# Matching a target effective hole mass within crystals that contain selenium

I look for an effective hole mass of 0.392 mₑ, within 0.010 mₑ, among 8 crystals that contain selenium. Each candidate is calculated separately with r2SCAN+SOC in the unnamed code. The structures were relaxed beforehand with HSE06.

Each candidate's minimum direct gap, taken from earlier calculations, is shown below.

```json
[
  {"candidate": "ZnInAsSe (R3m)", "minimum direct gap (eV)": 0.47},
  {"candidate": "Mg2Zn2HgSe5 (I-4m2)", "minimum direct gap (eV)": 1.29},
  {"candidate": "Mg2Cd3Te3Se2 (Cm)", "minimum direct gap (eV)": 1.47},
  {"candidate": "GaCdSbSe (R3m)", "minimum direct gap (eV)": 0.36},
  {"candidate": "Cd4HgTe4Se (Imm2)", "minimum direct gap (eV)": 0.41},
  {"candidate": "Zn3Hg2Se5 (Imm2)", "minimum direct gap (eV)": 0.51},
  {"candidate": "ZnCd4Te4Se (I-4m2)", "minimum direct gap (eV)": 0.84},
  {"candidate": "Mg2Zn3TeSe4 (R3m)", "minimum direct gap (eV)": 0.85}
]
```

I rely on a trend seen in earlier results for crystals that contain selenium: a larger minimum direct gap usually means a larger effective hole mass.

1. I start with ZnInAsSe. Its effective hole mass comes out at 0.110 mₑ.
2. Below target. The next choice is Mg2Zn2HgSe5, with a larger minimum direct gap of 1.29 eV, giving 0.385 mₑ.

That is the crystal sought. I needed two runs to find it.